Among 12 ruthenium-doped crystals, one with a maximum gap near the Fermi level of 0.20 eV within 0.05 eV is sought. Candidates are calculated one after the other with PBEsol using the unnamed code.

The following table lists the change in volume per atom of the candidates, taken from earlier calculations.

```
candidate   crystal structure                      defect  change in volume (%)
LaAlO3                   R-3c  Ru-doped, cell of 40 atoms                   1.8
MgTiTa2O8                  P2  Ru-doped, cell of 24 atoms                  -1.0
MgMn4O6                   P-1  Ru-doped, cell of 33 atoms                  -2.7
PbSe                rock salt  Ru-doped, cell of 54 atoms                  -2.1
Hf2CoCuGe2                R3m  Ru-doped, cell of 24 atoms                   2.1
InP                  wurtzite  Ru-doped, cell of 48 atoms                  -1.3
SnO2                 P4_2/mnm  Ru-doped, cell of 24 atoms                  -1.6
V2O5                     Pmmn  Ru-doped, cell of 28 atoms                  -1.4
Zr2AuIrSn2                R3m  Ru-doped, cell of 24 atoms                   0.0
Cu2ZnSnS4                 I-4  Ru-doped, cell of 32 atoms                  -2.4
LaNbO4                 I4_1/a  Ru-doped, cell of 48 atoms                   0.0
GaN               zinc blende  Ru-doped, cell of 32 atoms                   1.0
```

In selecting candidates, use is made of the observation, based on earlier results for ruthenium-doped crystals, that a larger change in volume per atom is mostly associated with a larger maximum gap near the Fermi level. Starting with Ru-doped SnO2, the calculated maximum gap near the Fermi level is 0.29 eV. To lower the result, a candidate with a smaller change in volume per atom is selected, namely Ru-doped PbSe (-2.1 %). It yields 0.23 eV. The deviation from the target lies within the tolerance. This crystal is accordingly the one sought, found after two runs.